A crystal with a band gap of 2.518 eV, within a tolerance of 0.100 eV, is sought among 13 films that contain zinc. Calculations are performed one crystal at a time, with PBEsol in the unnamed plane-wave code. Values of mean nearest-neighbour distance from earlier calculations are given for all candidates in the following table.

| candidate | crystal structure | film | mean nearest-neighbour distance (Å) |
|---|---|---|---|
| Mg2ZnO3(11-20) | P-3m1 | 4.5 Å | 2.03 |
| Nb5Zn6Cd9(111) | – | 12 Å, Zn at the surface | 2.84 |
| ScZnPd(100) | Cmcm | 4.3 Å | 2.61 |
| Mg2Zn2SeS3(11-20) | P3m1 | 9.9 Å | 2.34 |
| ScZnGaO4(11-20) | R3m | 8.2 Å | 1.93 |
| Mg2Zn3S5(11-20) | R3m | 3.9 Å | 2.27 |
| Zn2GeSnAs4(100) | I-4 | 11.5 Å | 2.45 |
| ZnCd2Hg3Te3S3(010) | Cm | 13.0 Å | 2.50 |
| ZnSiSb2(11-20) | R3m | 8.5 Å | 2.55 |
| Ti2ZnSn(110) | Pmmm | 7.1 Å | 2.76 |
| ZnBe2CdTe3Se(010) | Cm | 4.1 Å | 2.33 |
| ZnInAsSe(11-20) | R3m | 12.5 Å | 2.47 |
| Zn2BeTeSe2(11-20) | P3m1 | 6.0 Å | 2.32 |

The choice of candidates is guided by earlier results for films that contain zinc, in which a larger mean nearest-neighbour distance mostly goes with a smaller band gap. The search begins with Ti2ZnSn(110), giving 0.000 eV. To bring the value up, the next pick had a smaller mean nearest-neighbour distance. It was Zn2BeTeSe2(11-20), whose mean nearest-neighbour distance was 2.32 Å, and the result was 1.676 eV. Joining the last two results by a straight line, the target corresponds to a mean nearest-neighbour distance of approximately 2.10 Å. The calculation for Mg2ZnO3(11-20), the nearest remaining candidate at 2.03 Å, gave 0.505 eV. The value obtained for Mg2ZnO3(11-20) runs counter to the rule of thumb, indicating that the mean nearest-neighbour distance is not all that matters. The search is therefore continued. Being below the target, the result points to a smaller mean nearest-neighbour distance. For ScZnGaO4(11-20) (mean nearest-neighbour distance 1.93 Å), the calculation gave 2.526 eV. The target of 2.518 eV is thereby met within the tolerance, and this crystal is identified as the one sought.